Adjusting biaxial strain in the (001) plane to reach a chosen minimum direct gap in SiGeO4 (C2)

The question is at which biaxial strain in the (001) plane the minimum direct gap of SiGeO4 (C2) comes to 4.36 eV, within 0.01 eV. The runs use PBEsol in VASP 6.6.1. The available settings are -1, -0.5, 0, +0.5 and +1 %. No other setting can be run.

Start at 0 %. The run gives 4.42 eV. The value is too high. One run does not show the direction. A second run at -1 % gives 4.47 eV. From the last two runs, a straight line puts the target at about +1.20 %. At +1 %, the closest setting, the run gives 4.34 eV. The last two runs define a straight line. It meets the target near +0.69 %. The closest setting is +0.5 %, which gives 4.36 eV. The result is close enough to the target. No further run is needed.